### Searching crystals of space group P3m1 that contain antimony for a given effective hole mass

Which of 13 crystals of space group P3m1 that contain antimony has an effective hole mass of 0.343 mₑ, within 0.040 mₑ? The effective hole mass is calculated for one candidate at a time with PBE in GPAW. The table below lists the minimum direct gap of each candidate, as known from earlier calculations.

| candidate | minimum direct gap (eV) |
|---|---|
| Al4SbAs2P | 0.489 |
| Pb2SbCl | 0.703 |
| Al2GaSb2As | 0.325 |
| Cs3BiSbCl9 | 2.855 |
| Al6SbAs5 | 0.662 |
| Pb2SbBr | 0.673 |
| Na3Li3Sb2 | 0.927 |
| Cs3BiSbI9 | 1.810 |
| Cs3BiSbBr9 | 2.311 |
| Al4Sb2AsP | 0.345 |
| B4Sb2AsP | 0.612 |
| AlBSbAs | 0.818 |
| GaBSbP | 0.777 |

Among crystals of space group P3m1 that contain antimony, a larger minimum direct gap has mostly gone with a larger effective hole mass in earlier results. The search uses this to choose among the candidates.

We begin with Cs3BiSbBr9, which gives 1.437 mₑ.

The result exceeds the target. We therefore turn to Al4SbAs2P, whose minimum direct gap of 0.489 eV is smaller. Its value is 0.271 mₑ.

A linear estimate gives a minimum direct gap of about 0.602 eV for the target. Of the candidates left, B4Sb2AsP lies closest, at 0.612 eV. It gives 0.318 mₑ.

This lies within the tolerance. This crystal is the one that was sought.